This section looks for the biaxial strain in the (001) plane at which the volume per atom of GaAs (zinc blende) comes to 22.378 Å³ (to within 0.060 Å³). The calculations use r2SCAN in the unnamed plane-wave code. A run may be requested at -1.5, 0, +1.5 and +3 %, but not at any other setting.

The first run, at 0 %, gives 22.745 Å³.

The value so far is too high. Since stretching a crystal usually gives it more volume, the next setting to try is -1.5 %, which gives 22.348 Å³.

Since this is close enough to 22.378 Å³, the search ends at this point.

An interpolation between the runs puts the point of exactly 22.378 Å³ at roughly -1.39 %.